Calculations with PET-OMat-S in UPET 0.3.1 were used to find the biaxial strain in the (0001) plane that brings the strain normal to the plane of GaInP2 (P3m1) to 0.3 % within 0.1 %. The computed settings are restricted to -1.6, -0.8, +0.8 and +1.6 %.

A first run was made at +1.6 %. It gives -0.6 %.

The value obtained so far is too low, and a crystal that is stretched in a plane usually gets thinner across it. The search therefore moved to -0.8 %, where the result is 0.3 %. The result agrees with the target of 0.3 % within the tolerance, so no further runs were made.